Calculations with r2SCAN, performed in VASP, were used to establish at which biaxial strain in the (001) plane the effective electron mass of MnCuO2 (P-1) came to 1.005 mₑ within a tolerance of 0.005 mₑ. No settings other than -2, -1, 0, +1 and +2 % could be used for the runs.

The initial setting was 0 %, for which 1.014 mₑ was obtained. This was higher than the target. A single result did not show in which direction to move, so the calculation was repeated at −1 %, which gave 0.990 mₑ. Although the settings −1 % and 0 % were neighbours whose results enclosed the target of 1.005 mₑ, neither result fell within the tolerance. The nearest value, 1.014 mₑ, came from 0 %. A linear estimate between the two put the target at about −0.4 %.